Matching a wanted maximum zone-centre phonon frequency without LO shift within crystals of space group F-43m

Which of these 13 crystals of space group F-43m comes to a maximum zone-centre phonon frequency without LO shift of 322 cm⁻¹, within 20 cm⁻¹? Each is calculated in turn with MACE-MPA-0 using MACE 0.3.16.

The mean atomic mass of each candidate is already known and listed below.

```
candidate   mean atomic mass (u)
KCaNbSnO6                   38.7
BaSrHfGeO6                  57.2
SrCaScIrO6                  46.1
CsCaHfNbO6                  54.0
TaVRuW                     129.2
MgZnIn4O8                   48.4
KBaHfNbO6                   54.4
TiCrCo4                     55.9
MnCoPtGe                    95.4
InCo4AuSe8                  84.2
SiSnSe4                     77.1
TiNbCu4                     65.8
Mg4SiGeO8                   23.3
```

Within crystals of space group F-43m, earlier results link a higher mean atomic mass to a lower maximum zone-centre phonon frequency without LO shift in most cases. This points the search to the next candidate.

1. For MnCoPtGe, calculated first, the result is 212 cm⁻¹.
2. The result is below the target. We turn to SiSnSe4, whose mean atomic mass is lower at 77.1 u, and obtain 310 cm⁻¹.

This crystal is therefore the one sought, and the search ends after two runs.